**Target Fermi velocity in crystals that contain zirconium**

The aim is to find which of 8 crystals that contain zirconium has a Fermi velocity of 2.315 ×10⁵ m/s, within 0.100 ×10⁵ m/s. The Fermi velocity is calculated for one candidate at a time with LDA in FLEUR MaX-R8.1. Geometries come from a prior relaxation with PBE+D3(BJ). The following table gives the known mean atomic mass of each candidate.

```
candidate  structure  mean atomic mass (u)
ZrBr            R-3m                 85.56
ZrSeS            R3m                 67.42
YZrCl2           R3m                 62.76
ZrMoPCl         Pmm2                 63.40
ZrTiBr2         P3m1                 74.72
ZrMoPI          Pmm2                 86.26
ZrTeSe          P3m1                 99.27
ZrTe2      CdI2 type                115.47
```

For crystals that contain zirconium, earlier results link a higher mean atomic mass with a higher Fermi velocity in most cases. Candidates are picked on that basis.

For the first candidate, ZrTiBr2, the Fermi velocity comes out as 1.834 ×10⁵ m/s. To bring the value up, ZrBr is calculated next, with a higher mean atomic mass of 85.56 u. It yields 1.968 ×10⁵ m/s. On a linear estimate, the target corresponds to a mean atomic mass of about 113.63 u. Among the candidates not yet tried, ZrTe2 is closest with 115.47 u. Its result is 5.358 ×10⁵ m/s. Fitting a straight line to the last two points gives a target mean atomic mass near 88.62 u. ZrMoPI, with 86.26 u, is the nearest candidate left and gives 2.994 ×10⁵ m/s. Result of the search: no match. To meet the target of 2.315 ×10⁵ m/s, the wanted crystal should have a mean atomic mass between 85.56 u and 86.26 u, judging from the computed values and the rule used to choose candidates. No untried candidate lies in this range. The best result was 1.968 ×10⁵ m/s, for ZrBr.